At what biaxial strain in the (0001) plane does the strain normal to the plane of Mo2TeSe2S (P3m1) come to 0.5 %, within 0.1 %? To find out, we ran MACE-MPA-0+D3(BJ) calculations in MACE at several settings. The calculations can only be carried out at -1.6, -0.8, +0.8 and +1.6 %, so the answer has to come from among these settings.

The first run, at +1.6 %, gives -0.9 %. Our current value is too low. Physics points the way here: a crystal that is stretched in a plane usually gets thinner across it. Following that, we moved to +0.8 % and obtained -0.5 %. The change was in the right direction but not large enough, so the next run at -0.8 % goes further and gives 0.5 %. The result is within the tolerance, which completes the search after three runs.